Search among films that contain magnesium for a given ionisation energy

14 films that contain magnesium. Looking for an ionisation energy of 5.2 eV (within 0.2 eV). One calculation per candidate, r2SCAN in VASP. Relaxation was done separately, with PBEsol. Below is the band gap for every candidate, taken from earlier calculations.

```
candidate          crystal structure    film  band gap (eV)
CaMg2Sb2(0001)                 P-3m1  22.4 Å           1.42
MgSiAs2(110)                   I-42d   6.3 Å           0.57
MgS2(11-20)                     R-3m   9.8 Å           1.46
MgZnO2(110)                   P4/mmm  10.6 Å           1.88
MgZn3O4(010)                      Cm   6.5 Å           2.27
Mg3Se2S(010)                  Cmc2_1  10.8 Å           3.39
MgHgTeSe(11-20)                  R3m   8.9 Å           1.61
MgTe(10-10)                 wurtzite  11.9 Å           3.10
MgCd3Te2S2(11-20)                R3m   8.7 Å           2.00
MgF2(001)                     rutile   4.6 Å           6.52
LiMgSb(110)             half-Heusler   6.7 Å           0.53
MgTa2O6(001)                P4_2/mnm  18.4 Å           3.16
Mg2Sn(110)              antifluorite   9.5 Å           0.54
MgZnSeS(11-20)                   R3m   6.0 Å           3.03
```

Earlier results on films that contain magnesium: band gap and ionisation energy mostly rise together. A larger band gap usually means a higher ionisation energy. This guides which candidate to try.

First calculation, MgF2(001): 8.0 eV.

The value is too high. With a smaller band gap of 3.39 eV, Mg3Se2S(010) is next and gives 6.5 eV.

Linear estimate for band gap: 0.68 eV. MgSiAs2(110) is closest among those left, with 0.57 eV. Value 5.3 eV.

So this crystal meets the target of 5.2 eV. Search finished after three runs.